**Screening crystals that contain gallium by density**

The task: among 11 crystals that contain gallium, find one with a density of 6.093 g/cm³, within 0.200 g/cm³. Each candidate takes an r2SCAN+rVV10 calculation in VASP, run one after another. Here are the candidates with their known mean atomic mass:

```
candidate  structure  mean atomic mass (u)
Al2GaP3         Imm2                    36
GaInN2          R-3m                    53
GaAuIN           R3m                   102
GaIn7WSe7       P3m1                   101
Li2GaRh        F-43m                    47
AlGaPN           R3m                    35
GaInSe3          R3m                    84
Ga2InSbP2       P3m1                    73
GaInS2        P6_3mc                    62
Ga2InSb3        P3m1                   103
Ga3SbP2        I-4m2                    65
```

Among crystals that contain gallium, a higher mean atomic mass mostly goes with a higher density, according to earlier results. This helps us choose.

The calculation for Ga3SbP2, the first candidate, gives 4.799 g/cm³. Since the value is too low, the next candidate has a higher mean atomic mass: GaInSe3 with 84 u, giving 5.488 g/cm³. From the last two results, a linear estimate gives a mean atomic mass of about 101 u. We take GaIn7WSe7, the nearest remaining crystal at 101 u, and get 6.068 g/cm³. That matches 6.093 g/cm³ closely enough, and we have found our crystal.